Among 12 films that contain arsenic, we looked for a crystal with an electron affinity of 4.070 eV, within 0.040 eV. Each candidate was calculated separately with LDA in GPAW. All structures used here had first been relaxed with PBEsol.

Earlier calculations had given the band gap for every candidate. The values were as follows.

| candidate | crystal structure | film | band gap (eV) |
|---|---|---|---|
| Ga2AsP(010) | Cm | 17.6 Å | 1.1 |
| Al3InAs4(010) | Cm | 6.1 Å | 0.3 |
| MgSiAs2(110) | I-42d | 10.5 Å | 0.9 |
| InAs(110) | – | 11 Å, As at the surface | 0.5 |
| AlGa2As2P(010) | Imm2 | 11.9 Å | 0.9 |
| AlGaSbAs(11-20) | – | 8 Å, Sb at the surface | 0.4 |
| Hg2AsI(11-20) | R3m | 6.8 Å | 1.6 |
| Al2BSbAs2(100) | Imm2 | 3.9 Å | 1.6 |
| AlIn4As2P3(010) | Cm | 4.2 Å | 1.7 |
| Al5As2P3(010) | Imm2 | 9.8 Å | 0.9 |
| Al2Ga2In2Sb3As3(10-10) | – | 7 Å, Sb at the surface | 0.2 |
| Ga3InSb2AsP(010) | Cm | 6.3 Å | 0.2 |

The choice of the next candidate followed earlier results for films that contain arsenic, in which a larger band gap was mostly accompanied by a smaller electron affinity.

AlIn4As2P3(010) was taken first, and its electron affinity came out at 3.771 eV. Since the value was too low, the next candidate had a smaller band gap. This was Ga2AsP(010), with a band gap of 1.1 eV, and it gave 4.135 eV. Since the value was too high, the next candidate had a larger band gap. This was Hg2AsI(11-20), with a band gap of 1.6 eV, and it gave 4.095 eV. This was the crystal in question, found after three runs.